**Selecting from crystals of space group P4/nbm that contain oxygen by mean nearest-neighbour distance**

We seek, among 16 crystals of space group P4/nbm that contain oxygen, a crystal whose mean nearest-neighbour distance is 2.1924 Å to within 0.0300 Å. Each candidate is calculated in turn using MACE-MPA-0 in MACE 0.3.16. The mean atomic mass is already known for each candidate:

```
candidate  mean atomic mass (u)
SrCaRu2O6                 42.58
HfTiO4                    48.39
SrHf2PbO6                 74.78
SiCO4                     17.35
LaAl2BiO6                 49.78
ZrGeO4                    37.98
ZrTiO4                    33.85
LaScAl2O6                 33.38
SnCO4                     32.45
HfGeO4                    52.52
ZrNbO4                    41.35
BiVO4                     53.99
LaLuAl2O6                 46.38
YNbO4                     40.97
LaTiAl2O6                 33.67
BaSrHf2O6                 67.79
```

Among crystals of space group P4/nbm that contain oxygen, a higher mean atomic mass mostly goes with a larger mean nearest-neighbour distance, according to earlier results. The search uses this rule. For SnCO4, the first candidate, the calculation gives 1.5638 Å. This is too low, so a crystal with a higher mean atomic mass is tried next: BaSrHf2O6, whose mean atomic mass is 67.79 u. It gives 2.2212 Å. The search therefore ends with this crystal.